For CO2 (P4_12_12), we look for the thickness of a film with (001) faces at which the electron affinity equals 3.536 eV to within 0.010 eV. Each run uses PBE in the unnamed code. We can run the calculation at 4.2, 7.1, 9.9 and 12.7 Å, but not at any other setting.

The search begins at 7.1 Å, which gives 3.710 eV.

The first value is too high, and one point gives no direction. The run at 12.7 Å returns 3.541 eV. With this, the target is met and the search is complete.